Aim: find among 16 point defects in crystals that contain nitrogen one whose defect formation energy is 2.894 eV, within 0.400 eV. Candidates are run one by one with PBEsol in Quantum ESPRESSO. The table below gives the outward shift of the neighbours of every candidate, taken from earlier calculations.

| candidate | crystal structure | defect | mean outward shift of neighbours (Å) |
|---|---|---|---|
| TiVCN | P4/mmm | N-on-C antisite, cell of 32 atoms | 0.05 |
| ZrHf3N4 | Pm-3m | N vacancy (next to 6 Hf), cell of 31 atoms | 0.01 |
| Zr2HfCN2 | P-3m1 | C vacancy, cell of 23 atoms | 0.06 |
| AlBN2 | R3m | B-on-Al antisite, cell of 64 atoms | -0.20 |
| Ti6CN5 | P2/m | C-on-N antisite (site 3 of 3), cell of 24 atoms | -0.01 |
| ScAlInN3 | P3m1 | Sc-on-In antisite (site 1 of 2), cell of 36 atoms | -0.06 |
| ZrTiN2 | R-3m | N vacancy, cell of 27 atoms | 0.09 |
| Si5GeN8 | Pm | Si vacancy (site 1 of 5), cell of 27 atoms | 0.12 |
| Nb2Mo2CN3 | P3m1 | C-on-N antisite (site 2 of 3), cell of 32 atoms | 0.00 |
| TiMoN2 | P3m1 | N vacancy (site 1 of 4), cell of 31 atoms | 0.05 |
| Sc5GaN6 | P-6m2 | N vacancy (site 4 of 4), cell of 35 atoms | 0.07 |
| Hf2CN | R-3m | Hf vacancy, cell of 27 atoms | 0.11 |
| YSc2N3 | P4/mmm | Y-on-Sc antisite (site 2 of 3), cell of 48 atoms | 0.07 |
| Al3Ga2InN6 | Cm | Al vacancy (site 2 of 3), cell of 35 atoms | 0.23 |
| Al2GaInN4 | Pm | Ga-on-Al antisite (site 1 of 2), cell of 32 atoms | 0.05 |
| ZnGeN2 | R3m | Ge vacancy, cell of 27 atoms | 0.29 |

As a guide: in earlier results for point defects in crystals that contain nitrogen, a larger outward shift of the neighbours usually came with a higher defect formation energy. A first run on the N-on-C antisite in TiVCN returns a defect formation energy of -1.587 eV. Below target, hence a candidate with a larger outward shift of the neighbours: the Si vacancy in Si5GeN8, with 0.12 Å, giving 11.787 eV. As the result is above the target, the next candidate should have a smaller outward shift of the neighbours. The N vacancy in Sc5GaN6, at 0.07 Å, comes out at 2.457 eV. That is too low, so a crystal with a larger outward shift of the neighbours is next: the N vacancy in ZrTiN2, whose outward shift of the neighbours is 0.09 Å. It gives 3.061 eV. That matches the target of 2.894 eV. Search closed after four runs.